### Looking through sheets that contain titanium for a given ionisation energy

Which of 8 sheets that contain titanium has an ionisation energy of 6.31 eV, within 0.04 eV? We calculate the ionisation energy for one candidate at a time with PBE+D3(BJ) in the unnamed plane-wave code. The following table summarises what earlier calculations tell us about the mean nearest-neighbour distance of each candidate.

| candidate | form | mean nearest-neighbour distance (Å) |
|---|---|---|
| ZrHf2TiS8 | 3 layers | 2.494 |
| Hf3TiSe8 | single layer | 2.626 |
| TiSnS4 | single layer | 2.473 |
| Zr2TiSnN4Cl4 | 2 layers | 2.202 |
| TiCrI6 | single layer | 2.744 |
| ZrTiSnSe6 | single layer | 2.606 |
| TiSn3SeS7 | 2 layers | 2.503 |
| TiPtSnSe6 | 2 layers | 2.547 |

Previous results for sheets that contain titanium point to a simple trend, in which those with a larger mean nearest-neighbour distance mostly have a lower ionisation energy. The choice of candidates follows this trend.

Our first choice is ZrHf2TiS8. Its ionisation energy is 6.17 eV. Since this falls short, the next candidate should have a smaller mean nearest-neighbour distance. We take TiSnS4, with 2.473 Å, and get 6.33 eV. The value agrees with the target within the tolerance, and the search is complete after two runs.